## Tuning the density of Sr4CaO5 (I4/m) by share of Sr replaced by Ba

The question addressed is which share of Sr replaced by Ba brings the density of Sr4CaO5 (I4/m) to 5.777 g/cm³, within 0.050 g/cm³. Answers are obtained from PBEsol calculations carried out in the unnamed code. Within this study, a crystal can be evaluated at 0, 25, 50, 75 and 100 % only.

A first calculation is made at 75 % and returns 5.554 g/cm³. As the result falls short of the target and its dependence on the setting is not yet known, a second point is taken at 25 %, which gives 5.096 g/cm³. A straight line through the last two results reaches the target at about 99 %. The nearest available setting, 100 %, gives 5.783 g/cm³. This is within the tolerance around the target, and no further runs are needed. The search required three runs in total.

All runs of this study are tabulated below in the order of their execution.

```
share replaced (%)	density (g/cm³)
75	5.554
25	5.096
100	5.783
```